Among 11 crystals of space group P-3m1, the aim was a density of 6.579 g/cm³ to within 0.200 g/cm³. Each candidate was calculated in turn with PBE in VASP.

Each candidate's mean atomic mass, known beforehand, is listed here.

| candidate | mean atomic mass (u) |
|---|---|
| Zn3S5 | 44.6 |
| CdSb2O2 | 77.6 |
| ZrSn2S3 | 70.8 |
| Mg2C3 | 16.9 |
| Hf2Si3 | 88.2 |
| BP4 | 26.9 |
| CaLi2O2 | 17.2 |
| PdPtSe4 | 102.9 |
| SiGe4 | 63.7 |
| W2I3 | 149.7 |
| Ca5Si2S2 | 35.6 |

Among crystals of space group P-3m1, earlier results had shown that the density was mostly higher where the mean atomic mass was higher. We used this to pick candidates.

We started with Hf2Si3, which gave 7.990 g/cm³. Since the result was too high, we chose SiGe4, with a lower mean atomic mass of 63.7 u. It gave 5.309 g/cm³. A straight line through the last two results put the target at a mean atomic mass of about 75.3 u. Of those left, CdSb2O2 came nearest, at 77.6 u, and gave 6.461 g/cm³. This crystal was the one sought, which ended the search.